## Finding the pressure at which TaNbSe5 (Amm2) reaches a target density

Goal: find the pressure that gives TaNbSe5 (Amm2) a density of 5.792 g/cm³, to within 0.007 g/cm³. Method: PBEsol in VASP. The setting is limited to a fixed set. It can take 0, 0.5, 1 and 1.5 GPa, and nothing in between.

The first run is at 1 GPa. It gives 5.843 g/cm³. The current result is too high. We know that pressure raises the density. So we move to 0.5 GPa. The result there is 5.795 g/cm³. That is close enough to 5.792 g/cm³. We stop here.